The aim was to find which of 8 crystals of space group Pmmn has a minimum direct gap of 1.44 eV to within 0.05 eV. Candidates were calculated one after another with VASP at the PBEsol level.

Values of the volume per atom are available from earlier calculations for all candidates and are collected in the following table.

```
candidate  volume per atom (Å³)
HfSnO4                   11.142
Nb2S5                    26.840
Mg2SeS                   18.769
Mg2Hg2OF6                12.810
Sc3InN4                  13.548
Pb2SeS                   27.076
ScAlN2                    9.816
GaAlN2                    8.856
```

The choice of the next candidate was based on earlier results for crystals of space group Pmmn, according to which a larger volume per atom is mostly accompanied by a smaller minimum direct gap.

For HfSnO4, the first candidate, the minimum direct gap was calculated as 1.93 eV. The value being above the target, the next candidate was Sc3InN4, which has a larger volume per atom (13.548 Å³). It gave 1.41 eV. With this value, the crystal sought was found, and no further candidates were examined.